## Finding the pressure that gives Cs2AgSbCl6 (Fm-3m) the wanted effective hole mass

We want the pressure at which Cs2AgSbCl6 (Fm-3m) has an effective hole mass of 0.34 mₑ, within 0.01 mₑ. The calculations for this are done with r2SCAN in VASP 6.6.1. One practical point before we go on: calculations can be done only at 0, 2, 4 and 6 GPa.

We start at 0 GPa and get 0.41 mₑ.

Here is what we know so far: the first run used the end of the range, and its value is too high. The remaining settings all lie on one side of it. Trying 2 GPa next, we get 0.37 mₑ.

With a straight line through the two latest results, we expect the target near 3.5 GPa. The nearest setting we have is 4 GPa, and there we get 0.34 mₑ.

That is close enough to the target of 0.34 mₑ, so the search stops here after three runs.

For an overview, the following table collects all the runs in the order they were carried out.

```json
[
  {"pressure (GPa)": 0, "hole mass (mₑ)": 0.41},
  {"pressure (GPa)": 2, "hole mass (mₑ)": 0.37},
  {"pressure (GPa)": 4, "hole mass (mₑ)": 0.34}
]
```